The aim was to find, among 9 films with (100) faces that contain phosphorus, one whose surface energy is 0.915 J/m² to within 0.040 J/m², calculating candidates one after another with PBEsol in VASP. Earlier calculations give the mean nearest-neighbour distance of each candidate, listed below.

```
candidate        crystal structure    film  mean nearest-neighbour distance (Å)
Ga2InSb2P(100)               I-4m2   8.5 Å                                2.535
Al2Ga3Sb4P(100)               Imm2   4.2 Å                                2.528
Al5As3P2(100)                I-4m2   5.9 Å                                2.392
Ga2AsP(100)                 Pmn2_1   5.9 Å                                2.366
FeCo2WP2(100)               Pmn2_1   7.2 Å                                2.229
In5As4P(100)                 I-4m2   8.6 Å                                2.594
NiSi2P3(100)                  Imm2   7.0 Å                                2.205
SrSnP(100)                  P4/nmm   6.5 Å                                2.620
Al4GaP5(100)                   I-4  13.0 Å                                2.326
```

The choice is guided by earlier results for films with (100) faces that contain phosphorus, in which a larger mean nearest-neighbour distance mostly came with a lower surface energy.

A first calculation for In5As4P(100) yields a surface energy of 0.561 J/m².

Too low, so a smaller mean nearest-neighbour distance was needed next. Al2Ga3Sb4P(100), with a mean nearest-neighbour distance of 2.528 Å, yields 0.528 J/m².

Against the rule of thumb, Al2Ga3Sb4P(100) took the value further from the target, which shows that the mean nearest-neighbour distance alone does not decide the outcome. The search went on. Since the result is too low, we chose Al5As3P2(100), whose mean nearest-neighbour distance is smaller at 2.392 Å, and obtained 0.930 J/m².

This lies within the tolerance around the target of 0.915 J/m², so this crystal is the one sought, found after three runs.